### Screening films that contain phosphorus by minimum direct gap

The target is a minimum direct gap of 1.61 eV, with a tolerance of 0.05 eV, among 11 films that contain phosphorus. Each candidate is calculated separately with PBE in GPAW.

Earlier calculations give the mean nearest-neighbour distance for every candidate, listed below.

\begin{tabular}{lrrr}
\hline
candidate & crystal structure & film & mean nearest-neighbour distance (Å) \\
\hline
Ga2AsP(100) & Pmn2\_1 & 3.9 Å & 2.368 \\
CuSi2P3(11-20) & P3m1 & 3.7 Å & 2.192 \\
Na3P(0001) & P6\_3/mmc & 8.8 Å & 2.908 \\
Al2GaAsP2(010) & Imm2 & 11.7 Å & 2.385 \\
Al2InAs2P(100) & Imm2 & 6.1 Å & 2.463 \\
Al3PN2(110) & Cmc2\_1 & 5.0 Å & 1.938 \\
Li3LaSbP(11-20) & P3m1 & 8.9 Å & 2.628 \\
MgSiP2(010) & Pna2\_1 & 4.0 Å & 2.243 \\
BaZnPF(100) & P4/nmm & 6.3 Å & 2.478 \\
In4SbAsP2(11-20) & – & 9 Å, As at the surface & 2.627 \\
Li3PSe4(100) & I-42m & 8.9 Å & 2.324 \\
\hline
\end{tabular}

For films that contain phosphorus, earlier results link a larger mean nearest-neighbour distance to a smaller minimum direct gap in most cases. This is used to pick the next candidate.

I started with Na3P(0001) and got a minimum direct gap of 0.50 eV.

Since the value falls short, a candidate with a smaller mean nearest-neighbour distance comes next. That is Al2GaAsP2(010) (2.385 Å), which gives 1.71 eV.

A straight line through the last two results puts the target at a mean nearest-neighbour distance of about 2.428 Å. Of the remaining candidates, Al2InAs2P(100) comes closest with 2.463 Å, and it gives 0.71 eV.

After three runs, the search ends without a match. Going by the results so far and the rule that guided the search, the crystal we want should have a mean nearest-neighbour distance between 2.385 Å and 2.463 Å, but none of the untried candidates falls in that window. The closest result was that of Al2GaAsP2(010), at 1.71 eV.